Using LDA in VASP 6.6.1, we compute the minimum direct gap of 12 crystals of four elements one by one until a candidate reaches 0.4 eV within 0.1 eV. Before computing these values, we optimize the structures with PBEsol. For every candidate, the mean atomic mass is already known and appears in the table below.

\begin{tabular}{lrr}
\hline
candidate & structure & mean atomic mass (u) \\
\hline
Ba2LaTaO6 & C2/m & 69.1 \\
ZrHfPb2O6 & P4/mmm & 78.0 \\
BaSrTi2O6 & P4mm & 41.7 \\
AlGa2In2P5 & Imm2 & 55.1 \\
Si2Ge3SnN8 & Pm & 36.1 \\
Ir2SbAsS2 & P2\_1 & 107.5 \\
Sr2ZrSnO6 & Pmm2 & 48.1 \\
Ba2HfTiO6 & P4/mmm & 59.7 \\
ZnSi2SnO7 & C2 & 32.0 \\
MgZnHgTe3 & Imm2 & 112.2 \\
MgPb3Te2Se2 & R3m & 132.4 \\
Ba2TiSnO6 & Pmm2 & 53.7 \\
\hline
\end{tabular}

The choice of candidates follows a trend seen in earlier results for crystals of four elements. In these, a higher mean atomic mass usually comes with a smaller minimum direct gap.

We start with Si2Ge3SnN8 and obtain a minimum direct gap of 2.3 eV. Since the result is too high, the next candidate has a higher mean atomic mass. Ir2SbAsS2 (107.5 u) gives 1.5 eV. The result lies above the target, which points to MgPb3Te2Se2 with its higher mean atomic mass of 132.4 u. It yields 0.5 eV. With this result inside the tolerance, the search identifies this crystal and concludes after three runs.